Among 10 crystals that contain gallium, I looked for one with a band gap of 1.15 eV (within 0.10 eV), calculating candidates one by one with AM05 in SIESTA 5.4.2. The geometries used here come from an earlier relaxation with PBE.

Below, the candidates are listed with their mean atomic mass, known in advance.

```json
[
  {"candidate": "AlGa2In2N5 (C222_1)", "mean atomic mass (u)": 47},
  {"candidate": "Ga4AsP3 (Amm2)", "mean atomic mass (u)": 56},
  {"candidate": "Al4Ga3As6P (Cm)", "mean atomic mass (u)": 57},
  {"candidate": "GaInO3 (Cm)", "mean atomic mass (u)": 47},
  {"candidate": "GaAlN2 (P3m1)", "mean atomic mass (u)": 31},
  {"candidate": "YAl4Ga2InO12 (R3)", "mean atomic mass (u)": 32},
  {"candidate": "AlGa3In3Sb7 (R3m)", "mean atomic mass (u)": 102},
  {"candidate": "GaMo6As (Pm-3)", "mean atomic mass (u)": 90},
  {"candidate": "Al2GaInO6 (R32)", "mean atomic mass (u)": 33},
  {"candidate": "InGaZnO4 (R3m)", "mean atomic mass (u)": 45}
]
```

For crystals that contain gallium, previous results indicate that the mean atomic mass and the band gap tend to move in opposite directions: where the mean atomic mass is higher, the band gap is mostly smaller. This informs the order of candidates. The first candidate is AlGa2In2N5, with a calculated band gap of 0.76 eV. The value is too low. Moving to a lower mean atomic mass, the next candidate was Al2GaInO6, with 33 u, and it gave 2.64 eV. A linear estimate from the last two points places the target near a mean atomic mass of 44 u. The closest remaining candidate is InGaZnO4, at 45 u, which yielded 1.17 eV. With this result, the crystal sought has been found, after three runs.